Which of 8 crystals that contain niobium has a density of 5.91 g/cm³, within 0.30 g/cm³? We calculate the density one candidate at a time with BEEF-vdW in VASP 6.6.1.

The table below gives the known mean atomic mass of each candidate.

```
candidate          mean atomic mass (u)
Ta4Nb (I4/m)                        163
Ta3NbSi2 (Fmm2)                     115
TaNb2Al7Ni2 (Cm)                     56
NbAl5Ni4 (P4/mmm)                    46
TaNbN2 (Amm2)                        75
NbAlPb2O6 (Fm-3m)                    63
NbGaO4 (C2/m)                        38
ZrTa8Nb (P-1)                       163
```

Among crystals that contain niobium, a higher mean atomic mass has mostly gone with a higher density in earlier results, which helped direct the search.

The first candidate is Ta4Nb, whose density comes out as 14.79 g/cm³.

With the result too high, the search moves to NbAl5Ni4, whose mean atomic mass of 46 u is lower, and obtains 5.88 g/cm³.

After two runs, NbAl5Ni4 gives 5.88 g/cm³, which meets the target of 5.91 g/cm³.